Selecting from crystals with the cubic perovskite structure by mean nearest-neighbour distance

This section searches 14 crystals with the cubic perovskite structure for a mean nearest-neighbour distance of 3.6583 Å, within 0.0500 Å. Each candidate is calculated in turn with PET-OMat-S in UPET 0.3.1.

The following table gives the mean atomic mass of each candidate, known beforehand.

| candidate | mean atomic mass (u) |
|---|---|
| LaLuO3 | 72 |
| LaNiO3 | 49 |
| CsCaCl3 | 56 |
| KSnI3 | 108 |
| CsCdF3 | 60 |
| CaCoO3 | 29 |
| YFeS3 | 48 |
| LaTiO3 | 47 |
| KTiH3 | 18 |
| ZnInH3 | 37 |
| KSnH3 | 32 |
| KMnF3 | 30 |
| VPbO3 | 61 |
| CsBaI3 | 130 |

The choice of candidates is guided by earlier results. For crystals with the cubic perovskite structure, those with a higher mean atomic mass mostly have a larger mean nearest-neighbour distance. A first calculation for LaTiO3 yields a mean nearest-neighbour distance of 2.1432 Å. The value is below the target. The next candidate should have a higher mean atomic mass. CsBaI3 has 130 u, and it gives 3.6768 Å. This is within the tolerance. This crystal is the one sought.